Using SevenNet-l3i5 in SevenNet 0.13.0, we calculate the density of 11 crystals of three elements in sequence until one reaches 7.15 g/cm³ within 0.20 g/cm³.

Each candidate's mean atomic mass, known in advance, is given in the table.

| candidate | mean atomic mass (u) |
|---|---|
| Co3Ni3Cu2 (P-4m2) | 60.00 |
| Co2SiGe (Pmma) | 54.65 |
| YNbO4 (P2/c) | 40.97 |
| Ca3SnO (Pm-3m) | 50.99 |
| In2CO (P-6m2) | 64.41 |
| TiMoN (I-4m2) | 52.61 |
| Al2GaBi3 (Imm2) | 125.10 |
| MgZnO2 (Pmm2) | 30.42 |
| Cu3Pd3Sn2 (Pmm2) | 93.41 |
| InTlS2 (I4/mcm) | 95.83 |
| NbAlO4 (I-4m2) | 30.65 |

Earlier results for crystals of three elements show that a higher mean atomic mass mostly goes with a higher density, which guides the choice of candidates.

The first candidate is Co2SiGe, with a density of 7.53 g/cm³. Too high: the next candidate needs a lower mean atomic mass. Ca3SnO, at 50.99 u, yields 3.71 g/cm³. Since the value lies below the target, we choose TiMoN, a crystal with a higher mean atomic mass (52.61 u). It returns 7.18 g/cm³. With the target of 7.15 g/cm³ met, this crystal is the one sought, found after three runs.